Aim of this experiment: find the biaxial strain in its plane that brings the maximum zone-centre phonon frequency without LO shift of NbWS4 (single layer) to 395.8 cm⁻¹ (tolerance 1.0 cm⁻¹). Method: GFN1-xTB, as implemented in tblite. In this protocol, the allowed settings are fixed to 0, +0.8, +1.6 and +2.4 %. Intermediate settings cannot be run.

The first run, at 0 %, gives 411.7 cm⁻¹. Because the opening run was made at an extreme setting and already gave a value that is too high, the search can only move in one direction. We continue with +1.6 %, which yields 395.4 cm⁻¹. The target is reached within the tolerance after two runs, and the search is complete.